We determine the number of layers at which the electron affinity of MoTe2 (P6_3/mmc) reaches 3.89 eV within 0.01 eV, using r2SCAN calculations in GPAW. Input structures were relaxed with rev-vdW-DF2 in a separate step. Calculations are available only at the following settings: 1, 2, 3 and 4 layers.

At 4 layers, the initial calculation yields 4.00 eV.

With the first result, obtained at the end of the range, exceeding the target, the remaining candidates all lie on one side. 2 layers follows and yields 3.89 eV.

The target of 3.89 eV is thus reached within tolerance after two runs.